Calculations with PBEsol, performed in VASP 6.6.1, are used to locate the share of S replaced by O at which CaS (rock salt) has a transverse speed of sound of 4.86 km/s, within 0.04 km/s. Within this study, a crystal can be computed at 0, 25, 75 and 100 % only.

The search begins at 25 %, where the result is 4.11 km/s.

Because the value is below the target and its trend is not yet known, the next run is placed at 0 %. It gives 3.96 km/s.

The change was in the wrong direction, and the next calculation is placed on the other side, at 75 %. The result is 4.52 km/s.

Direction correct, distance too short: the next run goes on to 100 % and gives 4.84 km/s.

That is close enough to the target of 4.86 km/s, so the search stops after four runs.